### A crystal with a target minimum optical phonon frequency among crystals of space group C2

Among 12 crystals of space group C2, the aim is one with a minimum optical phonon frequency of 75.85 cm⁻¹, within 3.00 cm⁻¹. Candidates are calculated one after another with PBE in VASP 6.6.1.

The volume per atom for each candidate, from earlier calculations:

| candidate | volume per atom (Å³) |
|---|---|
| SiGe3O8 | 15.6 |
| NaCrP2S7 | 24.9 |
| Si3SnO8 | 16.4 |
| TiSi2O6 | 15.4 |
| Li2HfMoO6 | 12.6 |
| Mg2Se3C2O3 | 20.6 |
| ZnHg2Se3 | 27.3 |
| YInSi2O7 | 12.8 |
| KLiTaNbO6 | 14.3 |
| Si3Pb2C5 | 13.2 |
| ZnHg2Te3 | 31.8 |
| Mg2Te3C2O3 | 24.3 |

Among crystals of space group C2, a larger volume per atom has mostly gone with a lower minimum optical phonon frequency in earlier results. That guided the choice here. I started with SiGe3O8. Its minimum optical phonon frequency comes out as 67.08 cm⁻¹. The value is too low, so a smaller volume per atom is needed. KLiTaNbO6, at 14.3 Å³, gives 60.71 cm⁻¹. Contrary to expectation from volume per atom, the result for KLiTaNbO6 lies further from the target. The search continues with another candidate. Since the value is too low, the next choice is Li2HfMoO6, whose volume per atom is smaller at 12.6 Å³. The result is 76.39 cm⁻¹. The result for Li2HfMoO6, 76.39 cm⁻¹, meets the target of 75.85 cm⁻¹. That took three runs.